### How the pressure controls the lattice parameter b of Zn3HgS4 (Pm)

The question here is at which pressure the lattice parameter b of Zn3HgS4 (Pm) reaches 3.8527 Å, within 0.0050 Å, and we answer it with PBEsol calculations in VASP 6.6.1. We're limited here, because the only settings available for a run are 0, 1.5, 3, 4.5 and 6 GPa.

Beginning at 6 GPa, the result is 3.7529 Å. The value so far is too low, and since pressure usually shortens the lattice parameters, the next setting to try is 3 GPa, which gives 3.8001 Å. The linear estimate from the last two runs is about -0.3 GPa. We take 0 GPa, as close as we can get, which gives 3.8551 Å. That result is within the tolerance, and the search ends.